Among 11 barium-doped crystals that contain oxygen, a crystal with a change in volume per atom of 1.8 % within 0.2 % is sought. The change in volume per atom is obtained for one candidate after another from r2SCAN calculations in VASP 6.6.1.

Earlier calculations provide the distance to the site's neighbours for each candidate. These values are given in the following table.

```
candidate   crystal structure                      defect  mean distance to neighbours (Å)
CsOs2O6                 Fd-3m  Ba-doped, cell of 36 atoms                            2.959
LiTaO3                    R3c  Ba-doped, cell of 40 atoms                            2.463
SrTiO3       cubic perovskite  Ba-doped, cell of 40 atoms                            2.808
K2TaNbO6                Fm-3m  Ba-doped, cell of 40 atoms                            2.819
LaYAl2O6                  R32  Ba-doped, cell of 40 atoms                            2.579
Sr3Sc2O6               I4/mmm  Ba-doped, cell of 33 atoms                            2.716
LaCrO3                   R-3c  Ba-doped, cell of 40 atoms                            2.765
K2MoO4                   C2/m  Ba-doped, cell of 28 atoms                            2.731
KNO3                      R3m  Ba-doped, cell of 35 atoms                            2.790
K3Nb3B2O12               P31m  Ba-doped, cell of 40 atoms                            3.046
NaFeO2                   C2/m  Ba-doped, cell of 32 atoms                            2.512
```

Among barium-doped crystals that contain oxygen, a larger distance to the site's neighbours has in earlier results mostly gone with a smaller change in volume per atom. The choice of candidates is guided accordingly.

The first candidate is Ba-doped K2MoO4, whose change in volume per atom comes out as 0.8 %. With the result too low, a candidate with a smaller distance to the site's neighbours is selected, namely Ba-doped Sr3Sc2O6 at 2.716 Å. It yields 1.7 %. The search is therefore complete, with this crystal as the result after two runs.